Among 8 crystals of three elements, a crystal is sought whose maximum zone-centre phonon frequency without LO shift equals 145.24 cm⁻¹ to within 20.00 cm⁻¹. Candidates are calculated one after the other with PBE in SIESTA.

Values of the mean nearest-neighbour distance, known from earlier calculations, are tabulated below for all candidates.

| candidate | structure | mean nearest-neighbour distance (Å) |
|---|---|---|
| BaPtPb | P-6m2 | 3.0893 |
| NbPS4 | I-4 | 2.2079 |
| NaLuS2 | R-3m | 2.7565 |
| AlInP2 | R3m | 2.4398 |
| ZrTiN2 | P4/mmm | 2.2237 |
| InNi2Sb | Heusler | 2.7759 |
| MgZnSe2 | P3m1 | 2.5331 |
| TiMnO4 | Cmmm | 1.9192 |

Earlier results for crystals of three elements show that those with a larger mean nearest-neighbour distance mostly have a lower maximum zone-centre phonon frequency without LO shift. This guides the choice of candidates.

Starting with ZrTiN2, the calculation gives a maximum zone-centre phonon frequency without LO shift of 554.47 cm⁻¹. Since the value is too high, a candidate with a larger mean nearest-neighbour distance follows, namely BaPtPb with 3.0893 Å. The calculation gives 123.19 cm⁻¹. As the value falls short of the target, the next candidate is chosen with a smaller mean nearest-neighbour distance. This is InNi2Sb (2.7759 Å), which yields 143.70 cm⁻¹. The result matches the target of 145.24 cm⁻¹, so this is the crystal that was looked for.